# Picking a crystal by its band gap among crystals that contain aluminium

Out of 12 crystals that contain aluminium, we want the one with a band gap of 2.3 eV, within 0.2 eV. Candidates are calculated in turn with r2SCAN, using VASP. We already have the mean atomic mass of each candidate, shown below.

```
candidate    structure  mean atomic mass (u)
GaAl3As4          Pmm2                 56.29
AlP           wurtzite                 28.98
ScAl3       Cu3Au type                 31.48
Al2GaN3             Cm                 27.62
Sc3Al       Cu3Au type                 40.46
TiAl              Amm2                 37.42
Al3GaO6             R3                 24.67
Sc2Al         P6_3/mmc                 38.96
ScAl7N8             Cm                 21.62
CsAl2      cubic Laves                 62.29
La3AlN4             Pm                 62.47
Al2BN3            P3m1                 17.80
```

We can use what is known for crystals that contain aluminium. In earlier results, those with a higher mean atomic mass mostly had a smaller band gap, so that is how we pick.

For Al2GaN3, the first candidate, the band gap is 3.9 eV. That is too high, so the next pick has a higher mean atomic mass: Sc2Al, at 38.96 u. It gives 0.0 eV. The linear estimate from the last two results is a mean atomic mass of about 32.27 u. Of those left, ScAl3 is nearest at 31.48 u: 0.0 eV. Below the target, so a lower mean atomic mass is next: AlP with 28.98 u. Result: 2.3 eV. That is close enough to 2.3 eV. This crystal is the answer, and the search took four runs.